## How the biaxial strain in the (001) plane is chosen to give SiGe (I-4m2) a wanted minimum direct gap

At which biaxial strain in the (001) plane does the minimum direct gap of SiGe (I-4m2) come to 0.503 eV, within 0.005 eV? This is found out here by a series of calculations with PBEsol, carried out in GPAW 26.7.0. For this question, the settings at which runs can be carried out are -2.4, -1.6, -0.8 and 0 %, and no others.

The first run is made at -2.4 %, and a value of 0.566 eV is obtained. The first run was made at an end of the range, and the value obtained was too high. Only the settings on one side therefore remain, so -0.8 % is tried next. It gives 0.505 eV. The target is therefore met within the tolerance, and the search ends here after two runs.